## Screening of crystals that contain silver by density

Calculations with PET-OMAD-S in UPET 0.3.1 were performed for one candidate at a time, in order to identify among 11 crystals that contain silver one whose density is 5.637 g/cm³, within 0.300 g/cm³.

The mean atomic mass of each candidate is already known and is listed below.

```
candidate	structure	mean atomic mass (u)
InAg2Au	P3m1	131.9
NaAgCl2	Amm2	50.4
Ba2Ag2SeC	P-6m2	96.9
MgSc2AlAg4	P4/mmm	71.6
Y3Mg3CuAg2	Amm2	68.8
SrAgGe3	I4mm	82.7
CsAg2I3	Cmcm	121.6
Ag7Au2Sn3	Amm2	125.4
AgIr3	P4/mmm	171.1
Cs2InAgBr6	Fm-3m	96.8
AgIrSi2	Pmn2_1	89.1
```

Earlier results for crystals that contain silver show that those with a higher mean atomic mass mostly have a higher density. This relation was used to guide the choice of candidates.

For AgIr3, the first candidate, the calculation gave 19.338 g/cm³. Too high a result led to the choice of a crystal with a lower mean atomic mass, namely Y3Mg3CuAg2 (68.8 u), which yielded 5.204 g/cm³. The two most recent results, joined by a straight line, point to a mean atomic mass of roughly 71.9 u. MgSc2AlAg4, with 71.6 u, is the nearest remaining candidate, and its calculation gave 6.683 g/cm³. The search for a crystal with a target of 5.637 g/cm³ ended without success. It was inferred from the results and from the guiding rule that the mean atomic mass of such a crystal should lie between 68.8 u and 71.6 u. No untried candidate was available in this range, and the closest result recorded was Y3Mg3CuAg2's, at 5.204 g/cm³.